### Finding the share of In replaced by Ga that gives InSb (zinc blende) a chosen longitudinal speed of sound

This search uses PET-OMat-S in UPET 0.3.1 to find the share of In replaced by Ga at which InSb (zinc blende) reaches a longitudinal speed of sound of 3.75 km/s within 0.04 km/s. Keep in mind that the search is limited to the settings 0, 25, 50, 75 and 100 %, because runs can only be carried out at these.

To start, we try 0 %, which gives 3.32 km/s.

With the starting setting at one extreme and its result too low, the remaining options all lay in one direction. Following that direction, 25 % was run next and gave 3.39 km/s.

That was a step the right way, yet too small. The next run is further on, at 50 %, and it yields 3.54 km/s.

Assuming the result changes linearly through the last two runs, the target lies at about 85 %. Using the nearest possible setting, 75 %, we obtain 3.76 km/s.

The value is within the tolerance, which completes the search after four runs.